## Target density in crystals of space group Fmmm that contain oxygen

We look for a density of 5.89 g/cm³, within 0.30 g/cm³, among 11 crystals of space group Fmmm that contain oxygen. Each candidate gets its own PBE calculation in VASP 6.6.1.

The following table gives the mean atomic mass, known in advance, for all candidates:

<table>
<tr><th>candidate</th><th>mean atomic mass (u)</th></tr>
<tr><td>BiO</td><td>112.49</td></tr>
<tr><td>Be2Cd2O</td><td>51.77</td></tr>
<tr><td>La2O</td><td>97.94</td></tr>
<tr><td>Ho2O</td><td>115.29</td></tr>
<tr><td>Be2SeO4</td><td>23.00</td></tr>
<tr><td>TeO</td><td>71.80</td></tr>
<tr><td>Si2O</td><td>24.06</td></tr>
<tr><td>Al2O</td><td>23.32</td></tr>
<tr><td>Hf3Ta2O</td><td>152.23</td></tr>
<tr><td>MgZr2O3</td><td>42.46</td></tr>
<tr><td>BaSr2O2</td><td>68.91</td></tr>
</table>

Among crystals of space group Fmmm that contain oxygen, those with a higher mean atomic mass mostly have a higher density. We use this trend to choose the next candidate. The search begins with Al2O. The result is 2.51 g/cm³. The result is below the target, so we pick a crystal with a higher mean atomic mass. This is BaSr2O2, with 68.91 u. It yields 2.98 g/cm³. Below target. We move to a higher mean atomic mass and calculate Ho2O, at 115.29 u. This gives 9.13 g/cm³. Drawing a straight line through the last two points gives a mean atomic mass near 90.86 u. La2O, at 97.94 u, is the nearest remaining choice. It yields 6.90 g/cm³. This is too high. The next candidate should have a lower mean atomic mass. TeO, at 71.80 u, gives 5.85 g/cm³. This is within the tolerance. The search is complete.